## Locating a desired band gap among crystals of four elements

To find a crystal among 9 crystals of four elements with a band gap of 3.1 eV to within 0.2 eV, sequential HSE06@PBE calculations were carried out in GPAW. The crystal structures had been relaxed with PBE before these calculations.

For all candidates, the mean atomic mass was available beforehand and is listed below.

```
candidate    structure  mean atomic mass (u)
K2ZrWCl6         P-3m1                  56.6
Y3Al3In2N8          Pm                  43.1
Ga2Tl2Te3Se       Cmcm                 126.2
Cd3HgSe2S2          Cm                  95.0
K2ZrZnO4         F-43m                  37.3
MgZnGe2O6         C2/c                  33.1
Cs3SbAsI9         P3m1                 124.1
K6TaNbO16           C2                  31.9
Rb2CaMgF6        Fm-3m                  34.9
```

Earlier results for crystals of four elements showed that those with a higher mean atomic mass mostly had a smaller band gap. This trend guided the choice of candidates.

The search started with MgZnGe2O6 and obtained 4.1 eV. The value lay above the target, and the search moved to a higher mean atomic mass. The candidate Y3Al3In2N8, with a mean atomic mass of 43.1 u, gave 2.0 eV. The last two results, joined by a straight line, pointed to a mean atomic mass of about 37.9 u. Among those left, K2ZrZnO4 was closest at 37.3 u, and it gave 3.5 eV. The interval from 37.3 u to 43.1 u in mean atomic mass was indicated by the results and the search rule as the location of the wanted crystal. No untried candidate lay within it, so the search was closed. The closest computed value was that of K2ZrZnO4, 3.5 eV.